The question is which of 8 sheets that contain iodine has an ionisation energy of 6.00 eV, within 0.05 eV. The ionisation energy is calculated for one candidate at a time with r2SCAN+D3(BJ) in the unnamed plane-wave code. The band gap of each candidate is known from earlier calculations and is listed below.

```
candidate          form  band gap (eV)
ThTe2I2        2 layers            1.4
NbI2O      single layer            1.2
ZnI2       single layer            3.3
LaYI2O2    single layer            4.1
MgI2           2 layers            4.3
BiSbS2I2       2 layers            2.0
Ga2SnI6        2 layers            2.4
HfTe2I2    single layer            1.4
```

The choice of the next candidate is guided by earlier results for sheets that contain iodine, in which a larger band gap is mostly accompanied by a higher ionisation energy.

The first candidate is HfTe2I2, with a calculated ionisation energy of 5.50 eV. Since the value falls short of the target, the next candidate should have a larger band gap. The calculation for Ga2SnI6, whose band gap is 2.4 eV, gives 5.98 eV. This crystal is therefore the one sought, and the search ends here.